# Search among crystals of space group Pmm2 for a given density

The search is for a crystal among 10 crystals of space group Pmm2 whose density is 17.2 g/cm³ within 0.1 g/cm³. Calculations with PBEsol in the unnamed code are done for one candidate at a time. Values of mean atomic mass are known in advance for all candidates and are shown below.

| candidate | mean atomic mass (u) |
|---|---|
| AlAsPN | 36.7 |
| ZrHf2VSi4 | 76.4 |
| Zn3CdSe4 | 78.1 |
| ZrHf2TaSi4 | 92.7 |
| Al3Ag3AuSb | 90.4 |
| AgAu3 | 174.7 |
| Cu6GeSn | 71.6 |
| ZrHf2NbSi4 | 81.7 |
| Ta2NbSbO10 | 52.6 |
| GaInAs2 | 83.6 |

The choice was guided by a trend seen in earlier results for crystals of space group Pmm2: a higher mean atomic mass mostly comes with a higher density.

Zn3CdSe4 was calculated first and gives 5.5 g/cm³. This is too low, so a crystal with a higher mean atomic mass is taken next: ZrHf2TaSi4, with a mean atomic mass of 92.7 u. It gives 9.1 g/cm³. As the result is below the target, AgAu3 was chosen next for its higher mean atomic mass (174.7 u). This gives 17.1 g/cm³. The result lies within tolerance, so this is the crystal being searched for.